The question here is which of 16 films with (11-20) faces has an ionisation energy of 4.85 eV, within 0.10 eV. I calculated the ionisation energy for one candidate at a time with r2SCAN in VASP 6.6.1.

Earlier calculations give the band gap for every candidate, as shown below.

\begin{tabular}{lrrr}
\hline
candidate & crystal structure & film & band gap (eV) \\
\hline
SrAgAs(11-20) & P6\_3/mmc & 8.9 Å & 0.5 \\
ZnIn4P4S(11-20) & R3m & 6.2 Å & 1.0 \\
CdO(11-20) & wurtzite & 7.3 Å & 1.0 \\
MgCdTe2(11-20) & P3m1 & 9.2 Å & 2.5 \\
AlGa2In2Sb5(11-20) & R3m & 6.8 Å & 0.3 \\
SrCaCu2P2(11-20) & P-3m1 & 4.0 Å & 1.1 \\
Al2GaN3(11-20) & P-3m1 & 5.8 Å & 0.6 \\
KSn2AsBr2(11-20) & P-6m2 & 8.3 Å & 0.8 \\
GaP(11-20) & wurtzite & 5.7 Å & 1.4 \\
RbAsF6(11-20) & R-3 & 7.6 Å & 6.6 \\
ZnCdTe2(11-20) & P3m1 & 6.6 Å & 2.3 \\
MgZnSeS(11-20) & R3m & 8.0 Å & 3.1 \\
In3AsPN(11-20) & P3m1 & 4.0 Å & 1.8 \\
NaSnP(11-20) & P6\_3mc & 5.9 Å & 1.2 \\
Hg5Te2S3(11-20) & R3m & 6.6 Å & 1.3 \\
ZnCdSe2(11-20) & R3m & 6.2 Å & 2.1 \\
\hline
\end{tabular}

The choice was guided by earlier results for films with (11-20) faces, in which a larger band gap mostly came with a higher ionisation energy. I began with ZnCdSe2(11-20), which gave 5.92 eV. To bring the value down, I chose ZnIn4P4S(11-20), whose band gap is smaller at 1.0 eV. Its result was 5.46 eV. With the result too high, a smaller band gap was called for, and AlGa2In2Sb5(11-20) (0.3 eV) came next, giving 4.89 eV. The calculation for AlGa2In2Sb5(11-20) gave 4.89 eV, which meets the target of 4.85 eV.